# Finding the biaxial strain in the (001) plane that gives Mn3Ni2Si (Fd-3m) its target maximum atomic spin moment

The question for Mn3Ni2Si (Fd-3m) is at which biaxial strain in the (001) plane its maximum atomic spin moment reaches 3.29 μB, within 0.01 μB. We answer it with PBEsol calculations in the unnamed code. The settings available for runs are 0, +0.5, +1 and +1.5 %, and only those.

Our first run is at 0 %. It comes out at 3.21 μB. The starting run used an end-of-range setting, and the result undershot. Only one side is left to try, so +0.5 % comes next, with a result of 3.24 μB. A linear estimate from the last two points puts the target near +1.33 %, so we run the closest setting, +1.5 %, and get 3.29 μB. Good enough: it is inside the tolerance band around 3.29 μB, so no further runs are needed.